# Finding the biaxial strain in the (010) plane that gives MgZn2CdS4 (Amm2) a target volume per atom

Using VASP 6.6.1 at the r2SCAN level, we searched for the biaxial strain in the (010) plane giving MgZn2CdS4 (Amm2) a volume per atom of 21.67 Å³, within 0.05 Å³. The settings open to us are limited to 0, +1.2, +2.4 and +3.6 %.

We started at +3.6 %, which gives 22.66 Å³.

Because stretching a crystal usually gives it more volume, a result that is too high calls for a move towards +2.4 %. That run gives 22.31 Å³.

Drawing a straight line through the last two results suggests about +0.2 %. The nearest setting we can use is 0 %, giving 21.69 Å³.

That is within the tolerance of the target, so the search stops here.

All runs are collected in the following table, in the order in which they were performed.

| strain (%) | volume per atom (Å³) |
|---|---|
| 3.6 | 22.66 |
| 2.4 | 22.31 |
| 0 | 21.69 |